Here's the question. We have 11 crystals of space group R3m that contain silver. Which one has a bulk modulus of 120.5 GPa, within 4.0 GPa? We calculate the bulk modulus with MACE-MPA-0 in MACE, one candidate at a time.

The table below shows the formation energy for each candidate. We have these from earlier calculations.

```json
[
  {"candidate": "Li4ZnAg2Sn", "formation energy (eV/atom)": -0.2955},
  {"candidate": "Li4ZnGaAg2", "formation energy (eV/atom)": -0.2686},
  {"candidate": "AgSnTeSe", "formation energy (eV/atom)": -0.2402},
  {"candidate": "Li4ZnAg2Si", "formation energy (eV/atom)": -0.2436},
  {"candidate": "CoNi3Ag4", "formation energy (eV/atom)": 0.2893},
  {"candidate": "AlAgSeS", "formation energy (eV/atom)": -0.5374},
  {"candidate": "Cu3AgPt", "formation energy (eV/atom)": -0.0049},
  {"candidate": "AlAgTe2", "formation energy (eV/atom)": -0.2716},
  {"candidate": "Ag6SbPTe6", "formation energy (eV/atom)": -0.0341},
  {"candidate": "Mn2CoAgSb2", "formation energy (eV/atom)": 0.0368},
  {"candidate": "GdAgS2", "formation energy (eV/atom)": -1.1111}
]
```

We look at earlier results for crystals of space group R3m that contain silver. Those with a higher formation energy mostly show a higher bulk modulus. So we choose with that in mind. We start with Ag6SbPTe6. Its bulk modulus comes out at 27.4 GPa. The value is too low, so we move to a higher formation energy. We take CoNi3Ag4 (0.2893 eV/atom) and get 123.2 GPa. 123.2 GPa for CoNi3Ag4. That's close enough to 120.5 GPa, and we stop after two runs.